## The minimum direct gap of GeBi2Sb2Te7 (P3m1) as a function of biaxial strain in the (0001) plane

The goal is a minimum direct gap of 0.36 eV for GeBi2Sb2Te7 (P3m1), within 0.01 eV. We vary the biaxial strain in the (0001) plane and calculate with AM05 in Quantum ESPRESSO. Before these calculations, all structures had been relaxed with rev-vdW-DF2. Calculations are available only at -2.4, -1.6, -0.8 and 0 %.

The first run, at -0.8 %, gives 0.28 eV.

This falls short of the target. A single run gives no direction. At -2.4 %, the result is 0.36 eV.

It matches the target of 0.36 eV within the tolerance. No further runs are needed.